Crystals of space group I-42m selected by their transverse speed of sound

Using r2SCAN in GPAW, we calculate the transverse speed of sound of 14 crystals of space group I-42m one at a time until one reaches 1.603 km/s, within 0.060 km/s. The following table gives the mean atomic mass, already available for all candidates.

```
candidate	mean atomic mass (u)
SrLi2GeS4	37.80
Mg2AlCuTe4	81.19
GaAgHg2Se4	111.83
Mg2InCuS4	44.40
AlCd2AgTe4	108.76
Cu2HgBr4	92.47
Ga2CdGeAs4	78.02
Ga2CdSnAs4	83.78
Cu2HgI4	119.33
InCd2AgSe4	95.42
GaInAg2S4	66.07
Mg2AlAgSe4	62.42
NaAlCd2Te4	98.15
AlCd2AuTe4	119.90
```

The choice of candidates is guided by earlier results for crystals of space group I-42m, in which a higher mean atomic mass usually came with a lower transverse speed of sound.

Starting with Mg2AlAgSe4, we obtain a transverse speed of sound of 2.087 km/s.

As the value is too high, the next candidate should have a higher mean atomic mass. For Ga2CdSnAs4, with 83.78 u, the calculation gives 2.513 km/s.

Against the guiding tendency, Ga2CdSnAs4 ends up further from the target, a reminder that the mean atomic mass is not all that counts. We carry on. Since the value is too high, we move to a crystal with a higher mean atomic mass, namely AlCd2AuTe4 at 119.90 u. Its result is 1.662 km/s.

The search thus ends with this crystal, which matches the target of 1.603 km/s within the tolerance. In total it took three runs.